Using LAK in VASP, I search for the pressure that gives HgPbSe2 (R-3m) a lattice parameter a of 4.21 Å, with a tolerance of 0.01 Å. Calculations can be run at 0, 1.5, 3 and 6 GPa, but not at values in between or beyond these.

My first run is at 0 GPa and gives 4.34 Å. The value so far is too high. Since pressure usually shortens the lattice parameters, I moved to 3 GPa, which gave 4.26 Å.

Drawing a straight line through the last two points, I expect the target at about 4.9 GPa. The run at 6 GPa, the nearest setting, gives 4.21 Å. The search is complete after three runs, as the result falls within the tolerance.

All runs described so far are summarized below, listed in the order they were made.

```json
[
  {"pressure (GPa)": 0, "a (Å)": 4.34},
  {"pressure (GPa)": 3, "a (Å)": 4.26},
  {"pressure (GPa)": 6, "a (Å)": 4.21}
]
```